Picking out one of the crystals of space group Imm2 with a given shear modulus

Among 13 crystals of space group Imm2, which one has a shear modulus of 25.0 GPa, within 3.0 GPa? We calculate the shear modulus one candidate at a time with SevenNet-l3i5 in SevenNet.

From earlier calculations we already know the mean nearest-neighbour distance of each candidate, which is listed here:

```
candidate    mean nearest-neighbour distance (Å)
NiRu5Si3Ge3                                2.550
AlGa2Sb3                                   2.678
Ca2MgPdPt                                  2.833
AlGa2N3                                    1.924
NbSi2C3                                    1.929
TaNbP2                                     2.534
Ag7AuSn                                    2.899
AlB2As3                                    2.141
Co3Ni                                      2.456
ZnCdHgSe3                                  2.600
Mg7Te2Se2S3                                2.553
CoNiCu                                     2.473
Zn3CdHgSe5                                 2.537
```

Among earlier results for crystals of space group Imm2, those with a larger mean nearest-neighbour distance mostly have a lower shear modulus, so that is what guides the choice here.

Beginning with Ag7AuSn, we get a shear modulus of 13.9 GPa.

Since that is too low, Ca2MgPdPt, with a smaller mean nearest-neighbour distance of 2.833 Å, is next. Result: 23.3 GPa.

So the search stops here, since this crystal is the one we were after, found after two runs.